Finding the biaxial strain in the (0001) plane that sets the volume per atom of TiMoGe2 (P-6m2)

The target is a volume per atom of 16.12 Å³ for TiMoGe2 (P-6m2), with a tolerance of 0.02 Å³. The biaxial strain in the (0001) plane is varied, and each setting is calculated with r2SCAN in VASP. Only the values 0, +0.8, +1.6 and +2.4 % can be sampled in the calculations.

The starting point is +0.8 %. It gives 16.02 Å³.
The value is too low at this point. We moved to +1.6 %, since stretching a crystal usually gives it more volume. The new value is 16.12 Å³.
The result is within the tolerance, so the search stops. In total we made two runs.